## Crystals of space group I4mm: locating a crystal with a prescribed basal-plane phonon-limited resistivity at 300 K

We searched 14 crystals of space group I4mm for a crystal whose basal-plane phonon-limited resistivity at 300 K equals 16.61 μΩ cm to within 1.00 μΩ cm, calculating one candidate at a time with PBEsol in the unnamed plane-wave code.

Earlier calculations had given the Drude plasma energy of every candidate. These values are collected in the following table.

| candidate | Drude plasma energy (eV) |
|---|---|
| ScIrSi3 | 3.89 |
| HfTi2CN2 | 5.78 |
| CaIrSi3 | 4.41 |
| CaZn3Ga | 6.74 |
| SnP | 7.46 |
| BaGa3Cu | 5.38 |
| LaRhSi3 | 4.12 |
| SnSb | 7.11 |
| WSiGe | 2.80 |
| SnAs | 7.23 |
| TiAlAg | 3.75 |
| TaNbMo | 7.24 |
| BaAuSi2Ge | 4.92 |
| HfTi2C2N | 5.03 |

Earlier results for crystals of space group I4mm had shown a tendency for those with a higher Drude plasma energy to have a lower basal-plane phonon-limited resistivity at 300 K, and the search made use of this. For SnP, the first crystal calculated, the result was 5.61 μΩ cm. Since the value fell short of the target, the next candidate had a lower Drude plasma energy. This was HfTi2CN2 (5.78 eV), which gave 15.41 μΩ cm. A linear estimate from the two most recent results put the target near a Drude plasma energy of 5.57 eV. The closest remaining candidate was BaGa3Cu, with 5.38 eV, which yielded 19.09 μΩ cm. The search ended without a match. From the results obtained and the rule that guided the search, the Drude plasma energy of the wanted crystal was expected to lie between 5.38 eV and 5.78 eV, but none of the untried candidates fell in that range. The closest result was that of HfTi2CN2, at 15.41 μΩ cm.